The task is to find, among 14 point defects in crystals that contain selenium, a crystal whose change in volume per atom is 4.739 % to within 0.300 %. Each candidate is calculated separately using VASP with r2SCAN+D3(BJ).

Here are the known values of the distance to the site's neighbours for the candidates, taken from earlier calculations.

```
candidate	crystal structure	defect	mean distance to neighbours (Å)
NbMoSe4	P-6m2	25% Cl	2.53
Pt3Se5S	Cm	P-doped, cell of 27 atoms	2.40
ScAlSe3	P3m1	Cd-doped, cell of 35 atoms	2.62
Se	P3_121	As-doped, cell of 27 atoms	2.42
Bi4As2Se3	P-3m1	Si-doped, cell of 36 atoms	2.91
ZrHfSe2S2	P-3m1	As-doped, cell of 24 atoms	2.66
TaMoSeS3	P3m1	Sb-doped, cell of 24 atoms	2.90
TiSn2Se3S3	P3m1	25% Bi	2.76
PtSeS	P-3m1	Ga-doped, cell of 24 atoms	2.51
SnSe2	CdI2 type	Lu-doped, cell of 27 atoms	2.79
Sn2SeS3	P3m1	I-doped, cell of 24 atoms	3.01
Ga4TeSe2S	P3m1	Ge-doped, cell of 32 atoms	2.48
NbWSe4	P-6m2	25% Bi	3.07
Hf2TeSe3	P-3m1	8.33% Nb	2.69
```

To choose the next candidate, I relied on earlier results for point defects in crystals that contain selenium: in these, a larger distance to the site's neighbours mostly comes with a larger change in volume per atom.

1. First I calculated TiSn2Se3S3 with 25% Bi, and the change in volume per atom is 1.359 %.
2. Since the result is too low, I moved to I-doped Sn2SeS3, whose distance to the site's neighbours is larger at 3.01 Å. The result is 4.542 %.

This crystal is the one that matches the target of 4.739 %, so the search is complete.